The task is to find, among 12 films with (100) faces, one whose ionisation energy is 9.669 eV to within 0.200 eV. Each candidate is calculated in turn with HSE06@PBE in GPAW. The crystal structures were relaxed beforehand with a different method, PBEsol.

Before starting, it helps to look at what is already known. The band gap of each candidate has been calculated before and is given below.

\begin{tabular}{lrrr}
\hline
candidate & crystal structure & film & band gap (eV) \\
\hline
MgAs2O6(100) & P4\_2/mnm & 4.5 Å & 4.28 \\
SiGe(100) & C2/c & 9.6 Å, H-capped & 1.68 \\
MgTa2O6(100) & P4\_2/mnm & 7.1 Å & 5.17 \\
Na2MgCl4(100) & Pbam & 17.2 Å & 5.23 \\
RbGeCl3(100) & P2\_1/m & 21.9 Å & 4.63 \\
Ba2ZrS4(100) & I4/mmm & 7.4 Å & 2.02 \\
ZrGeO4(100) & Cmmm & 6.5 Å & 3.40 \\
Na2CdSnTe4(100) & I-42m & 8.2 Å & 1.74 \\
K2HgO2(100) & I4/mmm & 7.8 Å & 2.75 \\
TeSe5(100) & C2 & 15.8 Å & 0.89 \\
Al2GaAs3(100) & I-4m2 & 4.0 Å & 2.46 \\
BaIF(100) & P4/nmm & 11.5 Å & 4.52 \\
\hline
\end{tabular}

Earlier results for films with (100) faces show that those with a larger band gap mostly have a higher ionisation energy. We use this to guide the choice.

The search starts at ZrGeO4(100), and the ionisation energy we obtain is 9.225 eV. Too low. We therefore choose MgAs2O6(100), with a larger band gap of 4.28 eV, and obtain 9.734 eV. That is within the tolerance, so this crystal is the one we wanted.